We wish to determine the thickness of a film with (001) faces for which Co (fcc) has a net spin moment per atom of 1.71 μB, allowing a tolerance of 0.01 μB. Each trial is a calculation with PBEsol, carried out in GPAW. Runs may be carried out at 5.2, 8.7, 12.1 and 15.6 Å, and at no other settings.

We begin at 12.1 Å, which yields 1.67 μB. The result lies below the target. To learn in which direction to move, we make a second run at 5.2 Å and obtain 1.76 μB.

Since the target is bracketed by the runs at 5.2 Å and 12.1 Å, the next run is at 8.7 Å, between the two. It gives 1.71 μB. This value is close enough to 1.71 μB, and the search is complete after three runs.